**Selection by density among crystals of four elements**

The aim is to find which of 10 crystals of four elements has a density of 6.02 g/cm³, within 0.10 g/cm³. The density is calculated for one candidate at a time with PBEsol in GPAW 26.7.0. The following table gives the known mean atomic mass of every candidate.

<table>
<tr><th>candidate</th><th>mean atomic mass (u)</th></tr>
<tr><td>K2TaNbO6 (Fm-3m)</td><td>44.8</td></tr>
<tr><td>MnAlIn2O6 (P-3m1)</td><td>40.8</td></tr>
<tr><td>Mg2Hg4Te3S3 (P3m1)</td><td>110.8</td></tr>
<tr><td>CdHgSn2Te4 (Cm)</td><td>132.6</td></tr>
<tr><td>AlCoCuRu (F-43m)</td><td>62.6</td></tr>
<tr><td>ZrZnAl2N4 (Pm)</td><td>33.3</td></tr>
<tr><td>NiPd2RuGe2 (P4/nmm)</td><td>86.3</td></tr>
<tr><td>AlGa2Au3Te6 (Cm)</td><td>126.9</td></tr>
<tr><td>Ba2TaBiO6 (Fm-3m)</td><td>76.1</td></tr>
<tr><td>ZrCoSiGe (Pm)</td><td>62.7</td></tr>
</table>

Among crystals of four elements, earlier calculations indicate that those with a higher mean atomic mass generally also have a higher density, and the selection was made on this basis.

CdHgSn2Te4 is calculated first and gives 7.14 g/cm³. The value exceeds the target. The next candidate therefore has a lower mean atomic mass: Mg2Hg4Te3S3, at 110.8 u, which gives 6.36 g/cm³. Since the result is too high, Ba2TaBiO6 is chosen next for its lower mean atomic mass of 76.1 u. Its calculated value is 7.99 g/cm³. For Ba2TaBiO6, the value departs from the target against the expected trend. This shows that other factors besides the mean atomic mass play a part. The search continues. To lower the result, a candidate with a lower mean atomic mass is selected: MnAlIn2O6 (40.8 u), giving 6.02 g/cm³. This crystal is therefore the one sought.